I searched 13 crystals that contain zinc for a minimum direct gap of 1.784 eV, allowing 0.090 eV. The calculations were made with HSE06@PBE in GPAW, one candidate after another. Before these calculations, the structures were relaxed with PBE.

The known values of mean atomic mass for the candidates are these:

```
candidate           mean atomic mass (u)
MgZn2CdTe4 (Pmm2)                   97.2
Sr2ZnMoO6 (Fm-3m)                   43.3
MgZnSiGeO6 (R3)                     28.6
MgZnSe2 (P-4m2)                     61.9
Zn3CdTe4 (Amm2)                    102.4
CaZnCd2O4 (Pm)                      49.3
CaZn2O3 (P3m1)                      36.5
MgZn2Te3 (Pmm2)                     89.6
MgZn2CdSe4 (P3m1)                   72.9
Zn2SeS (Pmn2_1)                     60.4
Mg3Zn4CdSe8 (Pm)                    67.4
MgZn3Si2Sn2N8 (C2)                  39.1
MgZn2Se3 (Pmm2)                     65.3
```

The search was guided by a trend seen in earlier results for crystals that contain zinc, namely that a higher mean atomic mass mostly comes with a smaller minimum direct gap.

Starting with CaZn2O3, I obtained a minimum direct gap of 2.754 eV. That is too high, so I took a crystal with a higher mean atomic mass next: Zn2SeS, with a mean atomic mass of 60.4 u. It gave 2.438 eV. Since this exceeds the target, I turned to a crystal with a higher mean atomic mass, namely MgZn2CdSe4 (72.9 u), and obtained 1.751 eV. The search can stop here, as this crystal matches the target value, 1.784 eV.